This experiment determines, with PBE0@PBE in GPAW, the strain along [1-100] under uniaxial stress at which W3MoTeSe7 (P3m1) has a minimum direct gap within 0.01 eV of 2.32 eV. The crystal structures had been relaxed beforehand with rev-vdW-DF2. The protocol allows calculations at 0, +1, +2 and +3 % and at no intermediate or further settings.

Starting at +3 %, the calculation yields 2.15 eV. Since the result at the extreme setting was already too low, the search continues on the one remaining side with +2 %, which gives 2.20 eV.

Drawing a straight line through the two latest results puts the target near -0.4 %, so the next run is at 0 %. It gives 2.32 eV. With this result inside the tolerance, the search is concluded.